Among 13 crystals of space group R-3c, the task is to identify a crystal whose band gap equals 2.43 eV within 0.20 eV. Each candidate in turn is calculated with mBJ in VASP. The geometries were taken from an earlier relaxation with r2SCAN. The mean atomic mass of every candidate is already known and is listed in the following table.

```
candidate  mean atomic mass (u)
ZnCS3                     34.71
ZnCO3                     25.08
LiTaO3                    47.18
NiCO3                     23.74
NbCuO3                    40.89
MgGeO3                    28.99
MnCO3                     22.99
CdCO3                     34.48
TlBO3                     52.64
NaNO3                     17.00
CdSe3C                    72.27
AgNO3                     33.97
NaTaO3                    50.39
```

Earlier results suggest a useful rule for crystals of space group R-3c: where the mean atomic mass is higher, the band gap is mostly smaller. The search followed this rule in choosing candidates.

1. The search begins with NaNO3, for which the calculation gives 5.28 eV.
2. This is too high, so a crystal with a higher mean atomic mass is tried next: NbCuO3, whose mean atomic mass is 40.89 u. It gives 0.15 eV.
3. A straight line through the last two results puts the target at a mean atomic mass of about 30.27 u. Of the remaining candidates, MgGeO3 comes nearest, with 28.99 u, and it gives 4.49 eV.
4. The last two results define a straight line that reaches the target at a mean atomic mass of about 34.64 u. Of the candidates not yet calculated, ZnCS3 (34.71 u) is closest, and its result is 1.42 eV.
5. By a linear estimate from the last two runs, the target lies at a mean atomic mass of about 32.83 u. The calculation for the nearest remaining candidate, AgNO3 with 33.97 u, gives 2.48 eV.

This crystal therefore meets the target of 2.43 eV, and no further candidates need to be examined.